The goal is to find the biaxial strain in the (11-20) plane at which the volume per atom of Si3N4 (P6_3/m) comes to 10.56 Å³, give or take 0.02 Å³. The tool for this is PBEsol, run in the unnamed code. Runs were possible at a fixed set of values, namely -0.8, 0, +0.8 and +1.6 %.

The first run, at 0 %, gives 10.47 Å³.

A known effect guides the next step: stretching a crystal usually gives it more volume. The value so far is too low. So the search moves to +0.8 %. That run gives 10.57 Å³.

The value falls within the tolerance. With two runs, the search is complete.

Interpolating between the calculated points gives about +0.720 % for exactly 10.56 Å³.